The elastic constant C12 of crystals of three elements: locating a match

Which of 16 crystals of three elements has an elastic constant C12 of 132 GPa, within 5 GPa? We calculate the elastic constant C12 one candidate at a time with LDA in CP2K 2026.2.

Earlier calculations give the volume per atom of each candidate, as the following table lists.

```
candidate	structure	volume per atom (Å³)
ScInN2	P-4m2	14.520
KInSe2	I4/mcm	26.381
TiSnSe4	P-3m1	22.526
GaBP2	P-6m2	19.394
MgGeN2	P3m1	11.683
Pb6SeS5	P-3m1	24.888
Sc2AlN3	P-3m1	9.949
ZrTiS4	P-3m1	19.085
TlBiO3	cubic perovskite	15.215
NaInBr4	P3m1	26.208
Ga2SeS	P-6m2	22.167
Bi3SbS6	R3m	23.994
Al2HgTe4	P-42m	30.985
VCo2Si2	I4/mmm	11.726
Ca3SbCl3	Pm-3m	28.033
GaBP2	R3m	15.355
```

To choose candidates, we use a trend from earlier results: among crystals of three elements, a larger volume per atom mostly comes with a lower elastic constant C12.

The first candidate is ScInN2, and its elastic constant C12 comes out as 84 GPa.

The result falls short of the target. Next comes Sc2AlN3, whose volume per atom is smaller at 9.949 Å³, and it yields 129 GPa.

The result satisfies the target 132 GPa, so the search ends here. It takes two runs.